# A search among crystals that contain bismuth for a given minimum direct gap

The search covers 10 crystals that contain bismuth. The goal is a minimum direct gap of 0.386 eV, within 0.050 eV. Each candidate is calculated in turn with rev-vdW-DF2 in VASP 6.6.1. The table below gives the formation energy of each candidate, taken from earlier calculations.

```
candidate    structure  formation energy (eV/atom)
Bi2Te2Se           R3m                      -0.266
CuBiTeCl2         Cmcm                      -0.566
In5BiS9             Cm                      -0.621
Pb2Bi2Se5        P-3m1                      -0.468
Hg3Bi2S2Cl8       C2/m                      -0.845
Bi6Te3Se4S2        P-1                      -0.313
ScSnBiTe4          R3m                      -0.587
GeBi2Sb2I2        R-3m                      -0.231
CdBi4Te7         P-3m1                      -0.241
GeBi2P2I2         R-3m                      -0.225
```

In crystals that contain bismuth, formation energy and minimum direct gap mostly move in opposite directions, according to earlier results. So a higher formation energy points to a smaller minimum direct gap. This guides the choice. Bi6Te3Se4S2 goes first and gives 0.691 eV. Since this exceeds the target, the search moves to a higher formation energy. GeBi2Sb2I2 has -0.231 eV/atom and gives 0.303 eV. A straight line through the last two results reaches the target at a formation energy near -0.249 eV/atom. The closest candidate still left is CdBi4Te7 (-0.241 eV/atom), which gives 0.282 eV. The rule of thumb fails for CdBi4Te7, since the result moved away from the target. More than the formation energy plays a role. The search goes on. With the result too low, Bi2Te2Se is chosen for its lower formation energy of -0.266 eV/atom. It yields 0.374 eV. This crystal matches the target. The search ends after four runs.